The question is which of 11 crystals that contain boron has a minimum direct gap of 3.407 eV, within 0.080 eV. I calculated candidates one at a time using PBEsol+D3(BJ) in GPAW 26.7.0. Earlier calculations already give the formation energy for all candidates. Here they are:

| candidate | structure | formation energy (eV/atom) |
|---|---|---|
| B6As | R-3m | −0.1656 |
| B6P | R-3m | −0.2873 |
| AlBP2 | R3m | −0.1774 |
| Al2BAsP2 | I-4m2 | −0.1788 |
| BP | wurtzite | −0.4400 |
| B3SbAsP | P3m1 | 0.0573 |
| B3AsP2 | P3m1 | −0.2930 |
| B4PN3 | P-6m2 | −0.2611 |
| BP | zinc blende | −0.4494 |
| GaBP2 | R3m | −0.1139 |
| GaBSbP | P3m1 | 0.0043 |

For crystals that contain boron, earlier results point to a pattern: a higher formation energy usually comes with a smaller minimum direct gap. That is what I went by here.

First candidate: B3SbAsP, with 1.644 eV.

Below the target, so I went to a lower formation energy. B4PN3 (−0.2611 eV/atom) gives 0.410 eV.

B4PN3 broke the rule of thumb, moving away from the target, so formation energy is only a rough guide. The search continued. To bring the value up I chose BP (zinc blende), with a lower formation energy (−0.4494 eV/atom). It gives 3.412 eV.

This crystal is the match, and the search is finished after three runs.